### Selecting among crystals that contain phosphorus by minimum direct gap

The goal is a minimum direct gap of 1.6 eV, within 0.1 eV, and the candidates are 14 crystals that contain phosphorus. Calculations with HSEsol in the unnamed plane-wave code are done for one candidate at a time. Before these calculations, the structures were relaxed with PBE. The table below lists the mean atomic mass of each candidate, which is already known.

| candidate | structure | mean atomic mass (u) |
|---|---|---|
| InPO3 | R32 | 39 |
| Al2Ga2AsP3 | R3m | 45 |
| Ga2AsP | Cm | 61 |
| Al2AsP | Cm | 40 |
| GaInAsP | I2_12_12_1 | 73 |
| GaIn3P4 | Cm | 67 |
| B2PN | P3m1 | 17 |
| Al3Ga2Sb2P3 | R3m | 56 |
| OsAsP | Pmn2_1 | 99 |
| Ti2AlNi2P | R3m | 45 |
| Al2SbP | R3m | 52 |
| Ti2InNi2P | R3m | 60 |
| AlGa4P5 | I-4m2 | 46 |
| Y2TaPO8 | Cm | 43 |

Among crystals that contain phosphorus, a higher mean atomic mass has mostly gone together with a smaller minimum direct gap in earlier results, and the search uses this to choose the next candidate. We start with GaInAsP, which gives 1.0 eV. The result is below the target. We therefore move to a crystal with a lower mean atomic mass, namely Ga2AsP (61 u), which gives 1.6 eV. The result lies within the tolerance, which makes this the crystal the search set out to find.